### Tuning the mean nearest-neighbour distance of GdScIn (P6_3/mmc) by biaxial strain in the (0001) plane

For GdScIn (P6_3/mmc), we look for the biaxial strain in the (0001) plane that gives a mean nearest-neighbour distance of 3.053 Å within 0.003 Å. The mean nearest-neighbour distance is calculated with PBEsol, using VASP 6.6.1. For this question, the set of allowed settings is fixed: -1.6, -0.8, 0, +0.8 and +1.6 %.

The first run, at +0.8 %, gives 3.092 Å.
The next run uses 0 % and gives 3.078 Å. This choice follows from two facts: the value so far is too high, and stretching a crystal usually moves its atoms apart.
The linear estimate from the last two runs is about -1.43 %. At -1.6 %, the nearest available setting, the result is 3.051 Å.
The value is close enough to the target of 3.053 Å, so no further run is needed.